At which share of Te replaced by Se does GeTe (R3m) reach a density of 5.941 g/cm³, within 0.030 g/cm³? We answer this with PET-OMAD-S calculations in UPET. We can run at 0, 25, 50, 75 and 100 % only.

At 100 %, the first result is 5.722 g/cm³. Because the first run already sat at one end of the range and came out too low, the search can only move to one side. With 75 %, the result is 5.787 g/cm³.

A straight line through the last two runs reaches the target at about 16 %. The nearest available setting is 25 %, which gives 6.131 g/cm³. Drawing a straight line through the last two points puts the target near 53 %. We run the closest available setting, 50 %, and get 5.924 g/cm³. The target of 5.941 g/cm³ is thus met within the tolerance after four runs.